**Adjusting pressure to reach a target density of states near the Fermi level in Cu3AsSe4 (I-42m)**

Calculations at the LDA level in SIESTA are used here to find at which pressure the density of states near the Fermi level of Cu3AsSe4 (I-42m) equals 0.35 states/eV per atom, within 0.01 states/eV per atom. Runs are possible only at the following settings: 0, 1.5, 3 and 6 GPa.

A first run at 0 GPa comes out at 0.37 states/eV per atom. Starting from an end setting gave a result that is too high. The search therefore proceeds in the one direction left open, to 1.5 GPa, where the result is 0.34 states/eV per atom. With this result inside the tolerance, no further runs are needed. Between the runs, an interpolation puts exactly 0.35 states/eV per atom at about 1.00 GPa.